Which of 12 crystals that contain gold has a volume per atom of 14.673 Å³, within 0.400 Å³? The volume per atom is calculated with rev-vdW-DF2 in VASP, one candidate at a time. The candidates and their known mean atomic mass:

| candidate | structure | mean atomic mass (u) |
|---|---|---|
| Au2WS4 | P222 | 101 |
| Au2Rh2TeC | P4mm | 123 |
| Lu2Au2GeSn | P3m1 | 156 |
| AuN2 | Fmmm | 75 |
| AuBIN | P3m1 | 87 |
| La2AlAuSe5 | P3m1 | 100 |
| InCu2Au | P4/mmm | 110 |
| AlGaAu6H12 | R-3m | 65 |
| YAuH4 | Cmmm | 48 |
| YAuO2 | P4mm | 79 |
| AlAuS2 | P4/mmm | 72 |
| InNi2Au | P4/mmm | 107 |

Guide for the choice: in earlier results for crystals that contain gold, the volume per atom was mostly larger where the mean atomic mass was higher.

We start with Au2Rh2TeC and obtain 17.706 Å³. Too high, so next comes a crystal with a lower mean atomic mass: InNi2Au, at 107 u. It gives 14.555 Å³. It meets the target 14.673 Å³, and the search ends with this crystal.